## Setting the electron affinity of LaYO3 (C2/m) by means of thickness of a film with (001) faces

The target is an electron affinity of 1.219 eV for LaYO3 (C2/m), with a tolerance of 0.006 eV. The setting varied is the thickness of a film with (001) faces. Each run uses r2SCAN in the unnamed code. Calculations are available only at 5.7, 11.4, 17.2 and 22.9 Å.

Run 1 is at 22.9 Å and gives 1.189 eV. A value that is too low came from the first run. That run used a setting at the end of the range. The remaining candidates all lie on one side. 11.4 Å comes next. The result is 1.221 eV. The target of 1.219 eV is reached within the tolerance. The search ends after two runs.